Target: a band gap of 3.629 eV within 0.100 eV, among 8 crystals that contain vanadium. Each candidate is calculated in turn with HSEsol in VASP 6.6.1. Before these calculations, all structures were relaxed with PBE+D3(BJ).

Known mean atomic mass of each candidate:

```
candidate  structure  mean atomic mass (u)
HfVTe4          P2/m                   123
VBr2       CdI2 type                    70
VCl2       CdI2 type                    41
V2O5          P2_1/m                    26
VOF3         P-42_1m                    25
VAsBr           P3m1                    69
TaVTe4          P2/m                   124
VI2        CdI2 type                   102
```

In earlier results for crystals that contain vanadium, mean atomic masses and band gaps mostly move in opposite directions: a higher mean atomic mass usually means a smaller band gap. This guides the choice.

Starting with VAsBr: band gap 0.000 eV. Since the result falls short, the next pick has a lower mean atomic mass: VOF3 at 25 u, yielding 5.128 eV. By a straight line through the last two results, the target lies near a mean atomic mass of 38 u. VCl2, at 41 u, comes nearest and gives 3.674 eV. Close enough to 3.629 eV, so this is the crystal sought.